Here is the search for a band gap of 3.621 eV, within 0.200 eV, among 12 crystals of three elements. Each candidate was calculated in turn with revPBE+D3(BJ) in VASP.

The table gives the mean atomic mass, known beforehand, for each candidate.

| candidate | mean atomic mass (u) |
|---|---|
| Li2BrCl (P3m1) | 32.31 |
| KBiO2 (R-3m) | 70.02 |
| SnPbBi2 (R3m) | 185.97 |
| AlB5As6 (P-6m2) | 44.21 |
| Sr3CdF8 (Pm-3m) | 43.94 |
| SrCd2F6 (P-3m1) | 47.38 |
| AgHF2 (R-3m) | 36.72 |
| Ge3Sn3N8 (R3) | 49.01 |
| Sb4Te5S (P-1) | 115.71 |
| Ga2SbAs (R3m) | 84.03 |
| BaCa3O (Pm-3m) | 54.71 |
| Zn2SeS (Cm) | 60.45 |

Among crystals of three elements, a higher mean atomic mass has mostly gone with a smaller band gap in earlier results. That steered which candidate I picked next.

I started with Sr3CdF8, which gave 4.913 eV.

With the result too high, KBiO2 came next because of its higher mean atomic mass (70.02 u). It gave 1.024 eV.

Drawing a straight line through the last two points suggests a mean atomic mass of roughly 52.60 u. The closest remaining candidate is BaCa3O, at 54.71 u, which gave 0.000 eV.

That moved away from the target. So for BaCa3O the mean atomic mass alone doesn't decide it. Since the result was too low, I moved to a crystal with a lower mean atomic mass, SrCd2F6 (47.38 u), and got 3.687 eV.

That matches the target of 3.621 eV, so the search among the crystals ended here after four runs.